Tuning the volume per atom of CoSi2 (fluorite) by adjusting the pressure

We want to find the pressure at which CoSi2 (fluorite) has a volume per atom of 12.30 Å³, allowing a tolerance of 0.02 Å³. The calculations use PET-OMAD-S in UPET. The calculations are restricted to the following settings: 0, 1.5, 3, 4.5 and 6 GPa.

The first run, at 6 GPa, gives 12.11 Å³.
Because pressure lowers the volume per atom, a result that is too low tells us which side of the range to try next. We therefore choose 4.5 GPa and obtain 12.22 Å³.
Drawing a straight line through the two most recent points gives roughly 3.4 GPa for the target. The closest setting we can use is 3 GPa, and it yields 12.31 Å³.
This is within the tolerance of the target, so the search ends here.